The volume per atom of La3Si2 (P4/mbm) depends on the pressure. We seek the setting that gives 25.746 Å³, within 0.070 Å³, using calculations with LDA in VASP 6.6.1. Only the settings 0, 1, 2, 3 and 4 GPa may be used for runs. Intermediate values are not accessible.

Starting at 4 GPa, we obtain 24.767 Å³. Because pressure lowers the volume per atom, a result that is too low tells us on which side of the current setting to look. The next run uses 2 GPa and yields 25.422 Å³. A straight line through the last two runs reaches the target at about 1.0 GPa. The nearest available setting is 1 GPa, which gives 25.781 Å³. The result therefore meets the target within the tolerance. In total, three runs were needed.